The target is a mean nearest-neighbour distance of 2.693 Å for MgZnTe2 (P3m1), with a tolerance of 0.002 Å. The setting varied is biaxial strain in the (0001) plane, and each point is calculated with LDA in SIESTA 5.4.2. The accessible settings are limited to -2.4, -1.2, 0, +1.2 and +2.4 %.

At 0 %, the first calculation yields 2.672 Å. The current value is too low. It is known that stretching a crystal usually moves its atoms apart. Accordingly, +2.4 % comes next and yields 2.692 Å. This is within the tolerance, so the search ends after two runs.